The task is to find the pressure that gives CuAuO2 (R-3m) a lattice parameter c of 18.229 Å. The result may differ from the target by 0.002 Å. Each run uses PBE in VASP. We can run calculations at the following settings only: 0, 2, 4, 6 and 8 GPa.

We begin with a run at 0 GPa. This gives 18.254 Å. At this point the value is too high. The relevant fact is that pressure usually shortens the lattice parameters. This points to 2 GPa as the next setting. The run gives 18.247 Å. A straight line through the last two runs reaches the target at about 7.1 GPa. The nearest available setting is 8 GPa. It gives 18.220 Å. Drawing a straight line through the last two results gives about 6.0 GPa for the target. The nearest setting available is 6 GPa. It yields 18.230 Å. That meets the target of 18.229 Å. No further runs are needed.